# Search for the biaxial strain in the (110) plane that gives GaMo4Se8 (F-43m) the wanted in-plane stress

Here the question is at what biaxial strain in the (110) plane the in-plane stress of GaMo4Se8 (F-43m) comes to 1.084 GPa within 0.400 GPa, and it is answered by PBEsol calculations run in the unnamed code. At -2.4, -1.2, +1.2 and +2.4 %, and at no other setting, runs could be performed.

The search begins at −2.4 %, where the result is −3.859 GPa. So far the result is too low, and more stretching needs more tensile stress. The search therefore moves to −1.2 %, where the value is −1.573 GPa. Joining the last two runs by a straight line gives an estimate of about +0.2 %, and the closest setting that can be used, +1.2 %, gives 1.320 GPa. That is close enough to 1.084 GPa, and the search concludes after three runs.